We are looking among 9 crystals of four elements for one with a maximum zone-centre phonon frequency without LO shift of 246.2 cm⁻¹, give or take 20.0 cm⁻¹. Candidates are calculated one by one with MACE-MPA-0 in MACE.

The mean atomic mass of each candidate is already known and is listed below.

| candidate | mean atomic mass (u) |
|---|---|
| AlGa5As2P4 (Cm) | 54.1 |
| Ce2AlRuO6 (I4/m) | 50.4 |
| Ba2Na3LaO6 (P4/mmm) | 48.2 |
| BaCaC2O6 (R-3m) | 29.7 |
| MnFeNi3Pd3 (Amm2) | 75.8 |
| Zr3Al3Cu2Pd (P-62m) | 65.3 |
| LuNiPtSi2 (I4mm) | 97.0 |
| SrSnCO (P3m1) | 58.6 |
| Zn3CdSe2S2 (R3m) | 66.3 |

Within crystals of four elements, the maximum zone-centre phonon frequency without LO shift is mostly lower when the mean atomic mass is higher, based on earlier results. We lean on that here.

The first candidate is Zn3CdSe2S2, and its maximum zone-centre phonon frequency without LO shift comes out at 309.4 cm⁻¹.

Too high. Next is MnFeNi3Pd3, whose mean atomic mass is higher at 75.8 u, and it gives 235.4 cm⁻¹.

The search is done, since this crystal is the match. Total: two runs.